Crystals of space group P-62m that contain carbon: a search on lattice parameter a

Question: which of 11 crystals of space group P-62m that contain carbon has a lattice parameter a of 6.1080 Å, within 0.0500 Å? We calculate the lattice parameter a one candidate at a time, using r2SCAN in VASP 6.6.1. The mean atomic mass is already known for every candidate. It is listed below.

| candidate | mean atomic mass (u) |
|---|---|
| Ta2CN | 97 |
| Ta3NbW2C6 | 90 |
| Y3CCl5 | 51 |
| Ti2W3SiC6 | 62 |
| TaNb5C6 | 60 |
| Y3H5C | 32 |
| Ta2NbC3 | 82 |
| Y3CF5 | 42 |
| TaNb5C3N3 | 60 |
| Ta3Nb2WC6 | 82 |
| TaC | 96 |

In earlier results for crystals of space group P-62m that contain carbon, candidates whose mean atomic mass is higher mostly have a lattice parameter a that is smaller. We rely on this when choosing. First up is Ta3NbW2C6, with a lattice parameter a of 5.1974 Å. Since the value is too low, we look for a lower mean atomic mass. Ti2W3SiC6 has 62 u. It gives 6.1395 Å. This crystal matches the target within the tolerance. The search is done.